This section determines the biaxial strain in the (001) plane that brings the band gap of KNaMgF4 (I4mm) to 10.86 eV within 0.01 eV. The calculations use mBJ in VASP 6.6.1. The crystal structures used here come from an earlier relaxation with PBEsol. The setting must come from the list -3.6, -2.4, -1.2 and 0 %, as these are the only values at which a run is possible.

At 0 %, the starting point, the calculation yields 10.72 eV. With the first run at the outermost setting and its value too low, all remaining settings lie on a single side. The calculation therefore continues with -2.4 %, which yields 10.86 eV. The result is close enough to the target of 10.86 eV, so no further run is needed.